For LaN (rock salt), the volume per atom depends on the biaxial strain in the (001) plane. Runs with r2SCAN in VASP 6.6.1 are used to find where it equals 19.295 Å³, within 0.040 Å³. Calculations can be run only at the settings 0, +1, +2 and +3 %.

At 0 %, the calculation yields 18.608 Å³.

At this stage the value is too low. Because stretching a crystal usually gives it more volume, the search moves to +2 %. The result is 19.078 Å³.

A straight line through the last two runs reaches the target at about +2.9 %. The nearest available setting is +3 %, and it gives 19.318 Å³.

With 19.318 Å³, the run at +3 % satisfies the target of 19.295 Å³.